Among 14 crystals that contain nitrogen, the one with a mean nearest-neighbour distance of 1.71 Å, within 0.03 Å, is sought. The mean nearest-neighbour distance is calculated for one candidate at a time with PET-OMat-S in UPET 0.3.1.

For all candidates, the mean atomic mass is available beforehand. The values are listed below.

```json
[
  {"candidate": "Sr2TaGaN4", "structure": "P4mm", "mean atomic mass (u)": 60.24},
  {"candidate": "YInBN3", "structure": "I4mm", "mean atomic mass (u)": 42.76},
  {"candidate": "Zr7WN8", "structure": "P-3m1", "mean atomic mass (u)": 58.40},
  {"candidate": "ScZr2HfN", "structure": "Cmc2_1", "mean atomic mass (u)": 83.98},
  {"candidate": "ZrHfTiAlN", "structure": "Pmma", "mean atomic mass (u)": 71.71},
  {"candidate": "B2PN", "structure": "Pmc2_1", "mean atomic mass (u)": 16.65},
  {"candidate": "WMo7N8", "structure": "P3m1", "mean atomic mass (u)": 60.47},
  {"candidate": "YAlGaN3", "structure": "Imm2", "mean atomic mass (u)": 37.94},
  {"candidate": "TaNbVN3", "structure": "P-6", "mean atomic mass (u)": 61.14},
  {"candidate": "AlB2PN2", "structure": "P3m1", "mean atomic mass (u)": 17.93},
  {"candidate": "In7As2P3N2", "structure": "Imm2", "mean atomic mass (u)": 76.75},
  {"candidate": "CdGe2SnN4", "structure": "Cm", "mean atomic mass (u)": 54.05},
  {"candidate": "Sc4AlN5", "structure": "R-3m", "mean atomic mass (u)": 27.68},
  {"candidate": "Al4SbAs2N", "structure": "Pm", "mean atomic mass (u)": 49.19}
]
```

Among crystals that contain nitrogen, earlier results indicate that the mean nearest-neighbour distance is mostly larger where the mean atomic mass is higher. This trend was used in selecting candidates.

A first calculation is performed for Sc4AlN5 and yields a mean nearest-neighbour distance of 2.21 Å. A crystal with a lower mean atomic mass is required because the result lies above the target. B2PN, with a mean atomic mass of 16.65 u, is calculated next and gives 1.70 Å. This crystal is thus the one sought, and no further candidates were calculated. In total, two runs were made.